The target is a minimum direct gap of 3.6 eV, within 0.1 eV, among 9 crystals that contain zinc. Calculations with PBE in VASP 6.6.1 were done for one candidate at a time. The table below lists the volume per atom of each candidate, taken from earlier calculations.

```
candidate	volume per atom (Å³)
TiZnO3 (R-3)	10.68
Zn2GeP2I2 (C2)	28.38
ZnCd3HgTe5 (R3m)	35.00
MgTi2ZnO6 (R3)	10.60
MgZn7O8 (R3m)	12.37
ZnCdSeS (Pmm2)	24.72
Li6ZnO4 (P4_2/nmc)	9.18
MgZn2WO6 (I4/m)	11.26
HfZnCdGeO6 (R3)	11.38
```

In earlier results for crystals that contain zinc, the volume per atom and the minimum direct gap mostly move in opposite directions, with a larger volume per atom going with a smaller minimum direct gap, and this guided the choice. The calculation for HfZnCdGeO6, the first candidate, gives 2.3 eV. The result falls short of the target, so Li6ZnO4 was chosen for its smaller volume per atom (9.18 Å³). It gives 3.6 eV. This is within the tolerance, so this crystal is the one that was being looked for.